Among 9 crystals of space group P3m1, one with a shear modulus of 6.91 GPa to within 0.50 GPa is sought. Candidates are calculated one after another, using r2SCAN+rVV10 in VASP.

Values of volume per atom for the candidates, as obtained in earlier calculations, are collected below.

```json
[
  {"candidate": "PtSnS4", "volume per atom (Å³)": 21.2},
  {"candidate": "Hf4TeSe6S", "volume per atom (Å³)": 25.8},
  {"candidate": "HfSeS", "volume per atom (Å³)": 23.7},
  {"candidate": "PbI2", "volume per atom (Å³)": 42.7},
  {"candidate": "PtSnSe2S2", "volume per atom (Å³)": 22.4},
  {"candidate": "MgCdHgSe3", "volume per atom (Å³)": 27.9},
  {"candidate": "Al3P2N", "volume per atom (Å³)": 16.8},
  {"candidate": "MgCdHgTe3", "volume per atom (Å³)": 34.4},
  {"candidate": "MgCdHgS3", "volume per atom (Å³)": 24.4}
]
```

Within crystals of space group P3m1, earlier results associate a larger volume per atom mostly with a lower shear modulus, which guides the choice. For the first candidate, PtSnSe2S2, the shear modulus comes out as 25.01 GPa. As the result lies above the target, MgCdHgSe3 is chosen next for its larger volume per atom of 27.9 Å³. It yields 14.49 GPa. A straight line through the last two results places the target at a volume per atom of about 31.9 Å³. Of the remaining candidates, MgCdHgTe3 comes closest, at 34.4 Å³, and gives 13.42 GPa. Since the value exceeds the target, the search moves to a larger volume per atom and takes PbI2 (42.7 Å³). Its result is 6.75 GPa. This lies within the tolerance, which identifies this crystal as the one sought.